A numerical search through crystals of space group I4/m for a wanted volume per atom

Using the chgnet package with CHGNet 0.3.0, I determine which of 8 crystals of space group I4/m has a volume per atom of 12.80 Å³, to within 0.10 Å³, by calculating one candidate after another.

The candidates and their known mean atomic masses:

```
candidate  mean atomic mass (u)
Ti5CN4                       31
MgMoPb2O6                    63
Sr2MgWO6                     48
ZrTi4N5                      35
Sr2ZrTiO6                    41
Sr2HfTiO6                    50
Sr2CuWO6                     52
Sr2MgMoO6                    39
```

Earlier results for crystals of space group I4/m show that those with a higher mean atomic mass mostly have a larger volume per atom. I use this to guide the choice of the next candidate.

1. I begin with Sr2ZrTiO6 and obtain a volume per atom of 13.31 Å³.
2. The last value is too high. I continue with Sr2MgMoO6, whose mean atomic mass of 39 u is lower, and get 12.79 Å³.

This crystal is the one I was looking for, so the search ends here.